Which of the sulfur-doped crystals reaches the wanted substitution energy

Among 12 sulfur-doped crystals, one with a substitution energy of -0.990 eV (tolerance 0.200 eV) is wanted. Candidates are calculated singly with r2SCAN in VASP 6.6.1. Known values of change in volume per atom from earlier calculations are collected here for all candidates.

| candidate | crystal structure | defect | change in volume (%) |
|---|---|---|---|
| PdSe2 | Pa-3 | S-doped, cell of 24 atoms | -0.8 |
| AlIn2Sb2As | P3m1 | S-doped, cell of 24 atoms | -1.7 |
| YSc5N6 | P2/m | S-doped, cell of 24 atoms | 3.9 |
| Ta2WMoC4 | Amm2 | S-doped, cell of 24 atoms | 2.8 |
| HfB2 | P6/mmm | S-doped, cell of 54 atoms | 1.1 |
| In2AsP | Cm | S-doped, cell of 24 atoms | 1.5 |
| Sc3AlN4 | Cmmm | S-doped, cell of 32 atoms | 3.4 |
| SrSe | rock salt | S-doped, cell of 32 atoms | -0.7 |
| Al2PN | R-3m | S-doped, cell of 28 atoms | 0.5 |
| LiHF2 | R-3m | S-doped, cell of 32 atoms | 7.9 |
| Tl5Te3 | I4/mcm | S-doped, cell of 32 atoms | 0.0 |
| Si3Sn3N8 | P-6 | S-doped, cell of 28 atoms | 6.5 |

The choice of candidate follows a trend seen in earlier results for sulfur-doped crystals: a larger change in volume per atom mostly comes with a higher substitution energy.

We start with S-doped In2AsP. Its substitution energy comes out as 0.033 eV. That is too high, so a crystal with a smaller change in volume per atom comes next: S-doped Al2PN, with a change in volume per atom of 0.5 %. It gives -0.895 eV. It is the crystal that was looked for, found after two runs.